Using r2SCAN+rVV10 in VASP, we determine the volume per atom at which BAs (zinc blende) attains a pressure of −0.9 GPa, to within 0.7 GPa. We compute this quantity only at 12.808, 13.354, 13.566, 13.594 and 13.899 Å³.

We start at 12.808 Å³ and obtain 10.4 GPa. So far the value is too high. The known trend that a smaller volume means a higher pressure points toward 13.354 Å³, and the run there produces 3.3 GPa. From a linear estimate, the target lies at about 13.677 Å³. The nearest setting we can use is 13.594 Å³, and it yields 0.6 GPa. This moves toward the target without reaching it. A further step to 13.899 Å³ gives −2.9 GPa. The results for 13.594 Å³ and 13.899 Å³ enclose the target of −0.9 GPa, but the available settings do not allow a closer approach. The nearest result comes from 13.594 Å³ and equals 0.6 GPa. Linear interpolation gives an estimate of about 13.725 Å³ for the target.

For reference, the table below gives each run in chronological order.

```
volume per atom (Å³)  pressure (GPa)
12.808                          10.4
13.354                           3.3
13.594                           0.6
13.899                          −2.9
```